**Which of the crystals that contain lanthanum has the wanted longitudinal speed of sound**

Among 13 crystals that contain lanthanum, we look for a longitudinal speed of sound of 5.359 km/s, within 0.100 km/s. Calculations with MACE-MPA-0 in MACE 0.3.16 handle one candidate at a time.

Previous work has computed the mean nearest-neighbour distance for each candidate. The table collects these values.

\begin{tabular}{lrr}
\hline
candidate & structure & mean nearest-neighbour distance (Å) \\
\hline
La4MnFe3Si4 & P-4m2 & 2.57 \\
La4InTe3 & I4/mmm & 3.25 \\
LaY3Si6N8O6 & Cm & 1.81 \\
LaMg2TaO6 & C2/m & 2.02 \\
La5ScO9 & R3 & 2.27 \\
CsLaHf2O6 & P4/mmm & 2.24 \\
LaMgPO & R-3m & 2.46 \\
La4BiSbO4 & P4/nmm & 2.63 \\
La2TaNbO8 & C2 & 2.00 \\
La3ScO6 & R3 & 2.24 \\
LaFe2As2 & I4/mmm & 2.50 \\
KLaHf2O6 & Fm-3m & 2.23 \\
La2CdSiO6 & R-3 & 1.98 \\
\hline
\end{tabular}

In earlier results for crystals that contain lanthanum, those with a larger mean nearest-neighbour distance mostly had a lower longitudinal speed of sound. This rule shapes which candidate comes next. The search opens with LaFe2As2. Its longitudinal speed of sound is 4.857 km/s. The result falls short. We turn to a crystal with a smaller mean nearest-neighbour distance: La5ScO9, at 2.27 Å. Its result is 4.505 km/s. Against expectation, the result for La5ScO9 drifts away from the target. So the mean nearest-neighbour distance is only part of the picture. The search carries on. Since the result is too low, La2TaNbO8 is chosen next for its smaller mean nearest-neighbour distance of 2.00 Å. Its calculated value is 5.083 km/s. The last two results define a straight line. It reaches the target at a mean nearest-neighbour distance of roughly 1.87 Å. LaY3Si6N8O6, at 1.81 Å, is the nearest candidate left, and it gives 8.028 km/s. A straight line through the last two results puts the target at a mean nearest-neighbour distance of about 1.98 Å. Of the candidates left, La2CdSiO6 comes nearest, at 1.98 Å. It gives 5.332 km/s. That result is close enough to the target of 5.359 km/s. The search ends with this crystal.